Which biaxial strain in the (100) plane brings the volume per atom of Sr2ZrTiO6 (I4/m) to 13.15 Å³, within 0.02 Å³? Rigid-ion Morse calculations in LAMMPS give the answer. We can run at -0.75, 0, +0.75 and +1.5 % only.

The search starts at 0 %, which gives 13.10 Å³. The current result is too low. This points to +1.5 %, because stretching a crystal usually gives it more volume, and the run at +1.5 % gives 13.35 Å³. The target lies between the results at 0 % and +1.5 %, so the next run is at +0.75 %, between them: 13.22 Å³. Between the neighbouring settings 0 % and +0.75 % the result crosses the target 13.15 Å³, yet both miss the tolerance. 0 % is the closest, at 13.10 Å³, and a straight line between the two results meets the target at roughly +0.31 %.